At which pressure does the density of Nb4VSe8 (P6_3/mmc) come to 7.134 g/cm³, within 0.030 g/cm³? Calculations with PBEsol, run in the unnamed code, are used to settle this. The available settings are 0, 2, 4 and 8 GPa, and runs at any other setting are not possible.

The search begins at 8 GPa, where the calculation gives 7.420 g/cm³. The latest result is too high. The next setting is taken from the side indicated by the fact that pressure raises the density, so the search proceeds to 2 GPa, where the value is 6.999 g/cm³. The linear estimate from the last two runs is about 3.9 GPa. Taking the nearest available setting, 4 GPa, the calculation gives 7.151 g/cm³. The value is close enough to the target, and the workflow ends the search at this point.